To find the biaxial strain in the (111) plane that brings the density of Ir2Pb2O7 (Fd-3m) to 11.19 g/cm³ (within 0.02 g/cm³), I ran a series of PBEsol calculations with VASP. You can't pick an arbitrary value here. Runs are possible only at -1, 0, +1 and +2 %.

The run at +2 % is the starting point, and it yields 10.87 g/cm³. At this point the result is too low. The physics helps here: stretching a crystal usually lowers its density. So +1 % is the sensible next step, and it returns 11.03 g/cm³.

A linear estimate from the last two runs says about 0.0 %. So the next run is at 0 %, the nearest available, giving 11.18 g/cm³. That meets the target within the tolerance, and the search ends here.